### Search among crystals of space group Pm-3m for a given effective electron mass

8 crystals of space group Pm-3m. Looking for an effective electron mass of 0.341 mₑ (within 0.010 mₑ). One calculation per candidate, PBEsol in GPAW 26.7.0.

Minimum direct gap of the candidates, from earlier calculations:

\begin{tabular}{lr}
\hline
candidate & minimum direct gap (eV) \\
\hline
Ca4Te3Se & 1.476 \\
K3BrO & 0.931 \\
Ca3SbN & 0.363 \\
Ca3PN & 0.737 \\
Ca3BiCl3 & 1.674 \\
Ca3AsN & 0.661 \\
Ca3SbCl3 & 1.687 \\
Ca3BiN & 0.343 \\
\hline
\end{tabular}

For crystals of space group Pm-3m, a larger minimum direct gap mostly goes with a larger effective electron mass. That is from earlier results. We use it to pick the next candidate. Started with Ca3SbN. Got 0.147 mₑ. Under target, so larger minimum direct gap next. Candidate Ca4Te3Se, minimum direct gap 1.476 eV. Result: 0.341 mₑ. This is the one. We stop here.